The question is which of 9 crystals that contain arsenic has a minimum direct gap of 1.7 eV, within 0.1 eV. We calculate the minimum direct gap with G0W0@PBEsol in VASP 6.6.1, one candidate at a time. Before these calculations, the crystal structures had already been relaxed with r2SCAN. Here's the mean atomic mass of each candidate, known before we start.

| candidate | structure | mean atomic mass (u) |
|---|---|---|
| AlGaIn2As4 | Cm | 78.25 |
| Al4Bi2SbAs | P-42m | 90.32 |
| GaAlAs2 | P-4m2 | 61.64 |
| Al2AsP | Pmn2_1 | 39.96 |
| AlInAs2 | P-4m2 | 72.91 |
| Al4SbAsP2 | P-42m | 45.82 |
| Al3GaSbAs3 | R3m | 62.15 |
| AlInBAs3 | Cm | 62.90 |
| Al4AsP3 | Pm | 34.47 |

The choice is guided by earlier results for crystals that contain arsenic, in which a higher mean atomic mass mostly came with a smaller minimum direct gap. For the first run we take Al4Bi2SbAs and get 0.9 eV. Since that's too low, we look for a lower mean atomic mass. For Al4SbAsP2 the mean atomic mass is 45.82 u, and the result is 1.2 eV. Too low. We go to a lower mean atomic mass and take Al4AsP3, whose mean atomic mass is 34.47 u. That gives 2.5 eV. Using a straight line through the two latest results, we'd want a mean atomic mass of about 41.45 u. Among those left, Al2AsP is nearest at 39.96 u, and its result is 2.0 eV. So where does that leave us? Going by the results so far and the rule we used to steer the search, the crystal we want should have a mean atomic mass somewhere between 39.96 u and 45.82 u. None of the candidates we haven't tried yet falls in that window. The closest we got was Al2AsP, at 2.0 eV, so after four runs this is where the search ends without a match.